### Biaxial strain in the (0001) plane required for a target strain normal to the plane in Co3Ir (P-6m2)

This memo describes a search for the biaxial strain in the (0001) plane at which Co3Ir (P-6m2) has a strain normal to the plane of 0.7 %, within 0.1 %. Each run is a calculation with PBEsol in VASP 6.6.1. The available settings are limited to -2, -1, +1 and +2 %, and no runs are possible between or beyond them.

At -2 %, the first calculation gives 1.3 %. With the result too high, the choice of the next setting follows from the fact that a crystal that is stretched in a plane usually gets thinner across it. Running +1 % gives -0.7 %. Drawing a straight line through the last two results gives about -1.1 % for the target. The closest setting that can be run is -1 %. It gives 0.6 %. With this result inside the tolerance, the search for 0.7 % is complete after three runs.